Finding the biaxial strain in the (001) plane that gives Ca4Sb2O (I4/mmm) a chosen density

Which biaxial strain in the (001) plane gives Ca4Sb2O (I4/mmm) a density of 4.04 g/cm³? The tolerance is 0.01 g/cm³. Runs with PBEsol in VASP settle this. The permitted settings are -0.8, 0, +0.8 and +1.6 %. Runs at other settings are not possible.

Run one is at 0 %. It gives 4.00 g/cm³.

The result up to now is too low. The relevant fact is that stretching a crystal usually lowers its density. This points toward −0.8 %. At −0.8 % the value is 4.04 g/cm³.

This value counts as a match for the target of 4.04 g/cm³. The search ends here.